# TaNO (C2/m): setting the strain normal to the plane by biaxial strain in the (001) plane

At what biaxial strain in the (001) plane does the strain normal to the plane of TaNO (C2/m) reach -0.5 %, within 0.1 %? Calculations with PET-OMAD-S in UPET answer this. For this search, the available settings are -1.6, -0.8, +0.8 and +1.6 %. Values in between cannot be calculated.

Run one is at -0.8 %. It yields 0.5 %. Our value is too high. Because a crystal that is stretched in a plane usually gets thinner across it, the search moves toward +1.6 %. That run gives -0.9 %. Next comes a linear estimate. The last two runs point to about +0.91 %. At +0.8 %, the closest setting, the result is -0.5 %. That is close enough to -0.5 %. The search stops after three runs.

Below, the same runs are shown as a table, from first to last.

\begin{tabular}{lr}
\hline
strain (\%) & normal strain (\%) \\
\hline
-0.8 & 0.5 \\
1.6 & -0.9 \\
0.8 & -0.5 \\
\hline
\end{tabular}